For 9 crystals that contain zirconium, the aim was to find one with an effective hole mass of 0.685 mₑ, within 0.090 mₑ. The effective hole mass was obtained one candidate at a time, with r2SCAN+rVV10 in VASP 6.6.1.

The table below gives the band gap for each candidate, as obtained in earlier calculations.

```
candidate           band gap (eV)
ZrSnSe3S (P3m1)              0.86
ZrTiPb2O6 (P4/mmm)           2.02
ZrPCl (P3m1)                 2.12
ZrSiC2 (P6_3mc)              1.09
BaZrN2 (P4/nmm)              1.42
ZrSn2Se3S3 (Cm)              0.62
ZrTiO4 (I-4m2)               2.59
ZrSiO4 (I-4m2)               3.78
ZrO2 (Pca2_1)                4.38
```

Earlier results for crystals that contain zirconium show that those with a larger band gap mostly have a larger effective hole mass, and this was used to guide the choice of candidates. A value of 4.401 mₑ was obtained for ZrSiO4, the first candidate. To bring the result down, ZrSn2Se3S3 was taken next, as its band gap of 0.62 eV is smaller. It gave 0.424 mₑ. A linear estimate from the last two results places the target at a band gap of about 0.83 eV. The nearest remaining candidate is ZrSnSe3S, at 0.86 eV, which gave 1.072 mₑ. The search has been stopped without a match. From the results so far and the rule that guided the search, the wanted crystal should have a band gap between 0.62 eV and 0.86 eV, but none of the untried candidates falls in that range. The closest result was that of ZrSn2Se3S3, with 0.424 mₑ.